We want the strain normal to the plane of TaFePb2O6 (Pmm2) at -1.8 %, within 0.2 %. Calculations with PBE in VASP tell us which biaxial strain in the (010) plane achieves this. We treat the settings as a discrete list: -2, -1, +1 and +2 %. A run at any value outside this list is not possible.

Our first setting is +1 %. It gives -0.9 %.

The value so far is too high. Since a crystal that is stretched in a plane usually gets thinner across it, we move to +2 %, which gives -1.7 %. The result matches -1.8 % within the tolerance, which ends the search.